The search covers 9 films with (11-20) faces, looking for an electron affinity of 3.551 eV within 0.030 eV, and each candidate is calculated individually with PBEsol in GPAW. Before these calculations, all structures had been relaxed with r2SCAN.

Earlier calculations already give the band gap for every candidate, as listed here:

```
candidate	crystal structure	film	band gap (eV)
ZnHgSeS(11-20)	R3m	6.0 Å	1.414
AlGa2Sb2As(11-20)	P3m1	4.2 Å	1.441
AlP(11-20)	wurtzite	15.4 Å	1.844
ZnBeCdSe3(11-20)	P3m1	5.9 Å	2.059
AlSb(11-20)	wurtzite	8.7 Å	1.295
InAlN2(11-20)	P3m1	8.3 Å	0.825
Pb2TeS(11-20)	R-3m	8.9 Å	1.109
NaTaN2(11-20)	R-3m	6.2 Å	1.480
HgGeS(11-20)	P3m1	8.9 Å	0.610
```

Among films with (11-20) faces, earlier results indicate that a larger band gap usually goes with a smaller electron affinity. That trend is used to guide the search. First up is AlSb(11-20), with a result of 3.826 eV. Being too high, this calls for a candidate with a band gap that is larger. NaTaN2(11-20), at 1.480 eV, gives 2.459 eV. The last two results, joined by a straight line, suggest a band gap of about 1.332 eV. That makes ZnHgSeS(11-20) the next choice, with 1.414 eV, and it returns 4.310 eV. As the result lies above the target, the search continues with AlGa2Sb2As(11-20), where the band gap is larger at 1.441 eV, and obtains 3.550 eV. This crystal fits the requirement, so no further candidates need to be checked.